**Screening films that contain germanium by electron affinity**

Using SIESTA with RPBE, candidates from 10 films that contain germanium are calculated one by one until the electron affinity matches 3.71 eV within 0.10 eV. Before these calculations, the structures had been relaxed with another method, PBEsol. From earlier calculations, the band gap is already known for each candidate:

```
candidate	crystal structure	film	band gap (eV)
GeSn(0001)	R-3m	14.1 Å, H-capped	0.21
Si3Ge2(110)	C2/m	7.7 Å, H-capped	1.61
ZnGeN2(010)	P2_1/c	12.7 Å	1.69
Si2GeC(010)	Cm	6.8 Å	0.33
MgGeN2(11-20)	P3m1	9.6 Å	0.84
GeSnO4(001)	P2_1/c	7.4 Å	0.93
Si2Ge3Sn(100)	I-4m2	4.0 Å, H-capped	1.58
K2GeF6(10-10)	P-3m1	4.9 Å	6.14
TiGeO4(100)	Cmmm	9.6 Å	1.10
GeSn2N4(010)	P2_1/m	8.3 Å	0.16
```

The choice is guided by earlier results for films that contain germanium, where a smaller electron affinity is mostly found together with a larger band gap.

First, GeSnO4(001) is calculated, giving 6.15 eV. That is too high, so the next candidate should have a larger band gap: ZnGeN2(010), with 1.69 eV. It gives 3.95 eV. Since the result is too high, we pick a crystal with a larger band gap, namely K2GeF6(10-10) (6.14 eV), and get 0.53 eV. The search ends here with no crystal found. The results and the guiding rule indicate that reaching the target of 3.71 eV would need a band gap between 1.69 eV and 6.14 eV. None of the remaining candidates has a band gap in that interval. Closest was ZnGeN2(010), at 3.95 eV.